Calculations with PBEsol in VASP determine the biaxial strain in the (001) plane at which the density of ZrTi2N3 (Immm) comes to 6.241 g/cm³, within 0.006 g/cm³. The available settings are limited to -0.5, 0, +0.5 and +1 %.

The run at 0 % comes first and gives 6.204 g/cm³. So far the value was too low. The next setting, -0.5 %, lies on the side indicated by the fact that stretching a crystal usually lowers its density. Its result was 6.245 g/cm³. This lies within the tolerance of the target, so the search ends. Interpolating between the runs places exactly 6.241 g/cm³ at about -0.451 %.